### Finding the biaxial strain in the (001) plane that gives SrSe (rock salt) a target isotopically pure lattice thermal conductivity at 300 K

The question is which biaxial strain in the (001) plane brings the isotopically pure lattice thermal conductivity at 300 K of SrSe (rock salt) to 10.52 W/(m K) within 0.60 W/(m K). I calculate this with PBEsol in VASP 6.6.1. My calculations cover -3, -1.5, 0, +1.5 and +3 % and nothing else.

At -3 %, the first result is 20.59 W/(m K). At the extreme setting used first, the computed value is too high. The remaining settings lie on a single side, and 0 % is taken next. It gives 15.84 W/(m K). A linear estimate gives about +3.4 %. The nearest setting to that is +3 %, where the result is 9.47 W/(m K). The results at 0 % and +3 % bracket the target. At +1.5 %, between the two, I get 12.39 W/(m K). No setting meets the tolerance. The target of 10.52 W/(m K) lies between the results for +1.5 % and +3 %, which are neighbours, but neither is close enough. The closest is +3 % with 9.47 W/(m K), and a straight line between the two results reaches the target at about +2.5 %.